The question is which of 11 crystals of two elements has a volume per atom of 12.479 Å³, within 0.400 Å³. The volume per atom is calculated for one candidate at a time with SevenNet-0 in SevenNet 0.13.0.

The following table lists the mean atomic mass of the candidates, which is known beforehand.

| candidate | mean atomic mass (u) |
|---|---|
| In2Ag (I4/mmm) | 113 |
| Zn3Pt2 (P6_3/mmc) | 117 |
| TiC (P6_3/mmc) | 30 |
| Nb2Mo3 (C2/m) | 95 |
| V3Si (Pm-3n) | 45 |
| Ge3C (C2/m) | 57 |
| Mg3N2 (P6_3/mmc) | 20 |
| Co4Cu (Cm) | 60 |
| CsCl (rock salt) | 84 |
| Ta5Nb (P2/m) | 166 |
| Zn3Cu (P6_3/mmc) | 65 |

Earlier results for crystals of two elements indicate that those with a higher mean atomic mass mostly have a larger volume per atom, and the choice was guided by this. Ge3C was calculated first and gives 17.383 Å³. This is too high, so a crystal with a lower mean atomic mass is taken next: V3Si, with a mean atomic mass of 45 u. It gives 13.044 Å³. From a straight line through the two most recent results, a mean atomic mass of about 43 u is expected to meet the target. TiC, with 30 u, is nearest among those left and yields 12.255 Å³. This crystal is thus the one that was sought, found after three runs.